We want to know at what share of Ge replaced by Si the Debye temperature of TiCo6Ge6 (P6/mmm) comes to 537.18 K, give or take 7.00 K. To find out, we run PET-OMat-S in UPET. You can pick from 33.3, 50, 83.3 and 100 %, and no other settings are possible for the runs.

We start at 100 % and get 664.50 K. The first run, at the outermost setting, gave a value that is too high. With that, the search can only move in one direction. Next comes 83.3 %, with a result of 632.08 K. The linear estimate from the last two runs is about 34 %. At 33.3 %, the nearest available setting, we get 534.01 K. That falls within the tolerance, so the search is finished.

The following table gives each run mentioned so far, in the order in which it was made.

| share replaced (%) | elastic Debye temperature (K) |
|---|---|
| 100 | 664.50 |
| 83.3 | 632.08 |
| 33.3 | 534.01 |